At which pressure does the maximum zone-centre phonon frequency without LO shift of Cs2TeI6 (Fm-3m) reach 163.9 cm⁻¹, within 0.6 cm⁻¹? r2SCAN calculations in GPAW answer this. The entries for this crystal cover 0, 0.5, 1, 1.5 and 2 GPa and no other settings.

At 2 GPa, the starting point, the result is 169.5 cm⁻¹. Because the first run, at the end of the range, gave too high a value, all remaining candidates lie on one side. The next is 1 GPa, with a result of 163.5 cm⁻¹. The result meets the target of 163.9 cm⁻¹ within the tolerance. The search is complete. The runs, interpolated, place exactly 163.9 cm⁻¹ near 1.067 GPa.